## Screening crystals that contain arsenic for a given mean nearest-neighbour distance

Question: which of 14 crystals that contain arsenic has a mean nearest-neighbour distance of 2.70 Å, within 0.02 Å? The mean nearest-neighbour distance is calculated with PET-MAD-S 1.6 in UPET, one candidate at a time. The mean atomic mass of each candidate is already known:

| candidate | mean atomic mass (u) |
|---|---|
| GaAs (P4/mmm) | 72 |
| GaIn2As2N (I-4m2) | 77 |
| Sc2Ta2GaAs (F222) | 99 |
| AlGaAsP3 (Imm2) | 44 |
| Al3In4As7 (C2) | 76 |
| Al2BAsP2 (Imm2) | 34 |
| InAs (wurtzite) | 95 |
| In4AsP3 (P-4m2) | 78 |
| HfTiAsC (P3m1) | 78 |
| CsKAs2F12 (P-1) | 34 |
| Ga3AsP2 (P3m1) | 58 |
| Al2BiAs (P3m1) | 84 |
| AlGaInAs3 (Cm) | 73 |
| Ga2InSbAsP (Pmn2_1) | 80 |

The choice follows a trend seen in earlier results for crystals that contain arsenic. There, a higher mean atomic mass mostly means a larger mean nearest-neighbour distance. The first candidate is CsKAs2F12. Its mean nearest-neighbour distance is 1.90 Å. This is too low. The next candidate is Sc2Ta2GaAs, whose mean atomic mass is higher, at 99 u. It gives 2.71 Å. This is the one that was looked for, with the target of 2.70 Å met.